The aim here is to find the biaxial strain in the (001) plane at which Mg3ZnO4 (Pm-3m) has a minimum direct gap of 3.162 eV to within 0.020 eV. We address this with LDA in CP2K 2026.2. Runs are available at -1, 0, +1 and +2 % and at no other settings.

A first run at 0 % returns 3.439 eV. This is too high. We needed a second point to see which direction helps and chose +2 %, which gives 3.175 eV. That result lies within the tolerance, and no further runs were needed. The search took two runs in total.